Goal: find the thickness of a film with (110) faces at which the minimum direct gap of CdS (zinc blende) reaches 1.533 eV, within 0.010 eV. Calculations with PBEsol in GPAW 26.7.0 answer this. Calculations are available at 6.2, 8.3, 10.4 and 12.5 Å and at no other settings.

A first calculation at 8.3 Å yields 1.648 eV.

That is too high, and one run does not show which way to go, so a second run is made at 6.2 Å. It gives 1.736 eV.

That step went the wrong way. The next run, at 10.4 Å on the other side, gives 1.532 eV.

Close enough to 1.533 eV, and the search stops here.